Search over share of Hf replaced by Ti for a set band gap in ZrHf3O8 (I-42m)

For ZrHf3O8 (I-42m), the question is which share of Hf replaced by Ti gives a band gap of 4.413 eV, to within 0.100 eV. It is answered with PBEsol calculations in VASP. Calculations are restricted to 0, 33.3, 66.7 and 100 %, with no values in between.

First run: 2.487 eV at 100 %. An extreme setting was tried first and gave too low a value. The remaining options all lie on one side, so 33.3 % comes next: 3.385 eV. The last step helped but did not reach the target. The next run, at 0 %, gives 4.394 eV. That is close enough to 4.413 eV, and the search finishes here.